Among 9 films with (001) faces, I looked for one with an ionisation energy of 4.28 eV, give or take 0.10 eV. Each candidate was calculated separately with PBE in GPAW.

From earlier calculations we already know the band gap of every candidate:

```
candidate       crystal structure                    film  band gap (eV)
NaMgAs(001)                P4/nmm                  14.4 Å           1.00
SrO(001)                rock salt                  13.0 Å           2.44
BaSe(001)               rock salt                   6.7 Å           2.15
ZnP2O6(001)                  C2/c                   9.5 Å           2.44
Si(001)                      Ia-3        10.0 Å, H-capped           0.42
Mg2ZnSnO4(001)                  –  9 Å, Sn at the surface           1.85
NbInO4(001)                  P2/c                  10.4 Å           2.55
ZnAs(001)                    Pbca                   3.8 Å           1.04
KF(001)                 rock salt                   5.4 Å           5.03
```

What helps here is that, in earlier results for films with (001) faces, a larger band gap has mostly come with a higher ionisation energy. So the band gap can guide which one to check.

The first candidate is ZnP2O6(001), and its ionisation energy comes out at 7.28 eV. That's too high, so next is a crystal with a smaller band gap: Si(001), at 0.42 eV. It gives 4.29 eV. It's within the tolerance, so this is the one. Total: two runs.